### Progress report: searching crystals that contain aluminium for a given minimum direct gap

I have 12 crystals that contain aluminium to choose from, and I want one with a minimum direct gap of 1.02 eV within 0.10 eV. I compute the minimum direct gap for one candidate at a time, with LDA in FLEUR MaX-R8.1. All structures were relaxed beforehand with PBEsol, and I kept them fixed for the calculations reported here. For every candidate I already have the mean atomic mass, given in this table.

```
candidate          mean atomic mass (u)
AlGaBP3 (P3m1)                    33.41
AlBP2 (P-4m2)                     24.93
Y2ScAlO6 (P-6m2)                  34.57
Al3SbAs2 (P3m1)                   58.76
Y2AlInN4 (P2/m)                   46.96
Ga3AlAs4 (P3m1)                   66.98
AlIn4N5 (I4/mmm)                  55.63
ScAlBi2O6 (P-6m2)                 58.59
GaAlN2 (P2/m)                     31.18
LuAlO3 (P2_1/m)                   49.99
AlInAs2 (R3m)                     72.91
InAlSb2 (P-4m2)                   96.33
```

I used a trend from earlier results for crystals that contain aluminium. Those with a higher mean atomic mass mostly have a smaller minimum direct gap. Starting with Y2ScAlO6, I get 3.05 eV for the minimum direct gap. Since the result is too high, I moved to AlInAs2, whose mean atomic mass is higher at 72.91 u. The result is 0.37 eV. Drawing a straight line through the two latest results suggests a mean atomic mass of roughly 63.61 u. The closest remaining crystal is Ga3AlAs4, at 66.98 u, which yields 0.39 eV. The value is below the target. I therefore chose AlIn4N5, with its lower mean atomic mass of 55.63 u, and got 1.04 eV. This crystal meets the target of 1.02 eV, and I stopped the search here.